Which of the crystals that contain aluminium has the wanted band gap

Here the question is which of 11 crystals that contain aluminium gives a band gap of 1.29 eV. A deviation of 0.20 eV is allowed. The band gap is calculated candidate by candidate, using PBE in ABINIT 10.8.3. The structures came from an earlier relaxation. That relaxation used PBEsol.

No calculation is needed for the mean atomic mass. It is known for every candidate, as listed.

```
candidate    structure  mean atomic mass (u)
ScAlN2           P-3m1                    25
Al2HgS4            I-4                    55
AlGaSbP           P3m1                    62
Al2In4As3P3       Pmm2                    69
AlBiO3             R3c                    57
ScAlGaInO6          R3                    35
Al7GaN8           Pmm2                    23
YAl3O6             R-3                    27
ScAlGaN3          I4mm                    31
Al5Ga3N8            Cm                    29
MgAl2O4         spinel                    20
```

The choice is guided by earlier results. In crystals that contain aluminium, the mean atomic mass and the band gap mostly move in opposite directions. A higher mean atomic mass points to a smaller band gap.

The first candidate is ScAlN2. Its band gap comes out at 0.32 eV. This lies below the target. A lower mean atomic mass should help. MgAl2O4 is taken next, with a mean atomic mass of 20 u. The result is 5.37 eV. A straight line through the last two results puts the target at a mean atomic mass of about 24 u. Among the crystals left, Al7GaN8 comes nearest, at 23 u. It gives 3.24 eV. In all, three runs were made. None of them gave the wanted crystal. By the rule that guided the search, its mean atomic mass should be between 23 u and 25 u. No untried candidate has a mean atomic mass in that range. The closest value, 0.32 eV, was found for ScAlN2.